For Tc (fcc), we want to find the share of Tc replaced by Ni at which the density comes to 11.40 g/cm³, within 0.10 g/cm³. We answer this with calculations using r2SCAN in VASP 6.6.1. Only the following settings are open to us for calculations: 0, 25, 50 and 100 %. Any answer must come from one of these.

The first run, at 50 %, gives 10.60 g/cm³.

The result is lower than we want, but one run cannot tell us the direction to take. We therefore make a second run at 0 %, which gives 11.42 g/cm³.

Because this is within the tolerance, the search is finished after two runs.